Searching over the strain along [0001] under uniaxial stress for a wanted uniaxial stress of GaInCuO4 (R3m)

The task is to find the strain along [0001] under uniaxial stress at which GaInCuO4 (R3m) has a uniaxial stress of 1.15 GPa. A deviation of 0.20 GPa is allowed. Each run uses PBEsol in VASP. Only a fixed set of settings is available. These are -2, -1, +1 and +2 %.

At +2 %, the first run gives 2.12 GPa. The last result was too high. The next step follows from the fact that more stretching needs more tensile stress. We therefore try -1 %. The run gives -1.31 GPa. By a straight line through the last two points, the target lies at about +1.2 %. We run at +1 %, the nearest setting. This gives 1.08 GPa. This result matches 1.15 GPa within the tolerance. So the search is complete.